Goal: find the strain along [100] under uniaxial stress at which the band gap of MnSe (Cmc2_1) reaches 1.273 eV, within 0.004 eV. We run PBE calculations in CP2K. Before these calculations, another method, LDA, relaxes the crystal structures. We can run the calculations only at -3, -2, -1 and 0 %.

We start at 0 % and get 1.321 eV. The first run sits at an end of the available settings and comes out too high. That leaves settings on one side only. Next is -1 %, which gives 1.319 eV. We continue in the same direction, to -2 %, since the last step falls short. Result: 1.272 eV. This meets the target of 1.273 eV, so no further runs are needed. For exactly 1.273 eV, interpolation between runs suggests about -1.98 %.